This example shows how to search 9 crystals of two elements for a maximum zone-centre phonon frequency without LO shift of 755.99 cm⁻¹, to within 20.00 cm⁻¹, by calculating the maximum zone-centre phonon frequency without LO shift of one candidate at a time with LAK in VASP. The following table gives the mean atomic mass of each candidate. These values are already known.

<table>
<tr><th>candidate</th><th>structure</th><th>mean atomic mass (u)</th></tr>
<tr><td>AlSb</td><td>zinc blende</td><td>74</td></tr>
<tr><td>AlNi</td><td>CsCl type</td><td>43</td></tr>
<tr><td>BN</td><td>wurtzite</td><td>12</td></tr>
<tr><td>LaTe</td><td>rock salt</td><td>133</td></tr>
<tr><td>AlN</td><td>rock salt</td><td>20</td></tr>
<tr><td>OsSi</td><td>CsCl type</td><td>109</td></tr>
<tr><td>CsCl</td><td>CsCl type</td><td>84</td></tr>
<tr><td>BAs</td><td>zinc blende</td><td>43</td></tr>
<tr><td>AlIr</td><td>CsCl type</td><td>110</td></tr>
</table>

A helpful pattern from earlier results on crystals of two elements is that a higher mean atomic mass usually comes with a lower maximum zone-centre phonon frequency without LO shift. We follow it when choosing.

The search starts with BN, for which we obtain 1149.72 cm⁻¹. Too high. Following the rule of thumb, we move to a higher mean atomic mass and try AlSb (74 u), which gives 317.22 cm⁻¹. The result is below the target, so the next candidate should have a lower mean atomic mass. We choose AlNi, with 43 u, and get 342.81 cm⁻¹. That falls short of the target, so we choose a candidate with a lower mean atomic mass, namely AlN at 20 u. The calculation gives 484.14 cm⁻¹. Let us take stock after four runs. The results and the rule we followed both point to mean atomic mass between 12 u and 20 u for the crystal we are looking for. Unfortunately, no untried candidate lies in that window, and so we stop. For the record, AlN came closest, with 484.14 cm⁻¹.